# Crystals that contain oxygen: screening by shear modulus

Using PBEsol in the unnamed code, candidates from 11 crystals that contain oxygen are calculated one after the other until one has a shear modulus within 2 GPa of 62 GPa. Earlier calculations already give the formation energy of every candidate, listed below.

```
candidate              formation energy (eV/atom)
AlGa3O6 (Cm)                                -2.22
Al2SnO5 (Cmcm)                              -2.50
MgZnCu2O4 (Pmmm)                            -1.28
CaTeO4 (Cmcm)                               -1.67
Co2CuBiO4 (C2/m)                            -0.86
La2ZrPbO6 (R-3)                             -2.93
SrBiSbO6 (P312)                             -1.69
GaPO4 (I-4)                                 -2.18
RbO2 (I4/mmm)                               -0.83
MgCdO2 (P-4m2)                              -1.81
BaTa2Al2Pb3O12 (I4mm)                       -2.48
```

Guiding the choice: in earlier results for crystals that contain oxygen, those with a higher formation energy mostly had a lower shear modulus.

A first calculation on BaTa2Al2Pb3O12 returns 110 GPa.

With the value too high, MgZnCu2O4 comes next for its higher formation energy of -1.28 eV/atom, and it gives 66 GPa.

Above target, so the next pick is Co2CuBiO4, whose formation energy, -0.86 eV/atom, is higher. Result: 63 GPa.

Close enough to 62 GPa. This crystal is the one, found after three runs.